## Biaxial strain in its plane as a handle on the film height of SnO (single layer)

We look for the biaxial strain in its plane at which SnO (single layer) has a film height of 2.281 Å, within 0.008 Å, using PBE in VASP 6.6.1. The set of possible settings is limited to 0, +1.5, +3 and +6 %.

The search begins with a run at +1.5 %, which gives 2.321 Å. The value is above the target. Since one run gives no direction, we try 0 % next, which gives 2.359 Å. A straight line through the two latest results hits the target at about +3.1 %. The closest setting is +3 %, with a result of 2.281 Å. That is within the tolerance, which ends the search after three runs.